At which share of S replaced by Se does the lattice parameter a of ZrHf2S6 (single layer) come to 3.725 Å, within 0.002 Å? We answer this with calculations using PBEsol in VASP. Only the settings 0, 16.7, 58.3, 91.7 and 100 % were available for the calculations.

At 100 %, the first calculation gives 3.730 Å.

Because the starting setting was already at the edge of the range, a result that is too high leaves the search with only one direction to move in. Trying 91.7 % next gives 3.719 Å. The settings 91.7 % and 100 % are neighbours, and the target of 3.725 Å lies between their results, yet neither result falls within the tolerance. The closer of the two is 100 %, with 3.730 Å. A straight line between the two results reaches 3.725 Å at about 96.2 %.